The aim is to identify which of 9 crystals of three elements has a density of 6.0 g/cm³, within 0.1 g/cm³. The density is calculated for one candidate at a time with PET-MAD-S 1.6+D3(BJ) in UPET. The candidates and their previously known mean atomic masses are as follows.

| candidate | mean atomic mass (u) |
|---|---|
| GaIn7Sb8 (P-4m2) | 115 |
| Al2SbAs (R3m) | 63 |
| ScGaN2 (R-3m) | 36 |
| Al2SbAs (P3m1) | 63 |
| GaTlS2 (P3m1) | 85 |
| Sc3Al2N5 (I4/mmm) | 26 |
| Bi4Sb2Te9 (Cm) | 149 |
| Ba3WO6 (R-3) | 69 |
| Cd2PCl (P3m1) | 73 |

For crystals of three elements, earlier results indicate that the density is mostly higher where the mean atomic mass is higher. The candidates are chosen on this basis.

Al2SbAs (P3m1) was calculated first and yielded 4.0 g/cm³. To bring the value up, the next pick had a higher mean atomic mass. It was Bi4Sb2Te9, whose mean atomic mass was 149 u, and the result was 7.2 g/cm³. Joining the last two results by a straight line, the target corresponds to a mean atomic mass of approximately 117 u. The calculation for GaIn7Sb8, the nearest remaining candidate at 115 u, gave 5.7 g/cm³. The range from 115 u to 149 u is indicated for the mean atomic mass of the wanted crystal by the results so far and by the rule used to guide the search. No untried candidate is found in that range, so the search is closed without a result. The closest value obtained was that of GaIn7Sb8, 5.7 g/cm³.